The aim was to find which of 11 crystals of space group F-43m has an effective hole mass of 0.79 mₑ, within 0.04 mₑ. Candidates were calculated one after another using PBEsol in Quantum ESPRESSO 7.5.

Previous calculations give the minimum direct gap of all candidates. They are summarised in the table that follows.

```
candidate   minimum direct gap (eV)
LiHfAlPd                      1.353
MgSc4ZnO8                     3.607
TiAl2Ru                       0.482
AlInP2                        1.176
BaZrTiSnO6                    2.481
Y4MgZnS8                      1.040
Li5PO                         0.738
LiZrAlPd                      1.059
HfSi4GeN8                     3.170
LiTiAlPd                      1.258
HfSi5N8                       3.373
```

The search is guided by a trend seen in earlier results for crystals of space group F-43m. In these, a larger minimum direct gap is mostly accompanied by a larger effective hole mass.

We started with MgSc4ZnO8, which gave 1.07 mₑ.

To lower the result, the next candidate needed a smaller minimum direct gap. BaZrTiSnO6, with 2.481 eV, gave 0.81 mₑ.

It is therefore the crystal that was looked for. The search required two runs.